This search addresses the biaxial strain in the (0001) plane at which AlBN2 (P3m1) attains a density of 3.342 g/cm³ (tolerance 0.010 g/cm³), using GPAW at the PBE level. The search was confined to the discrete settings -4.5, -3, -1.5 and 0 %.

The search is started at -3 %, where 3.425 g/cm³ is obtained. Because stretching a crystal usually lowers its density and the current value was too high, -1.5 % was chosen for the next run, giving 3.338 g/cm³. The target of 3.342 g/cm³ is thus met within the tolerance, and no further runs were required. The setting corresponding to exactly 3.342 g/cm³ is estimated by interpolation at roughly -1.57 %.